### Biaxial strain in the (010) plane required for a specified volume per atom in NbWMo2S8 (Imm2)

For NbWMo2S8 (Imm2), the biaxial strain in the (010) plane is varied until the volume per atom equals 17.14 Å³ within 0.07 Å³. Each run is a PBE+D3(BJ) calculation in VASP 6.6.1. The accessible settings are limited to -1.5, 0, +1.5 and +3 %.

Starting at 0 %, the calculation gives 17.56 Å³. Stretching a crystal usually gives it more volume. With the value too high, this points to -1.5 % as the next setting. Result: 17.10 Å³. This is within tolerance of the target, and the search ends. By interpolation between the runs, exactly 17.14 Å³ corresponds to about -1.37 %.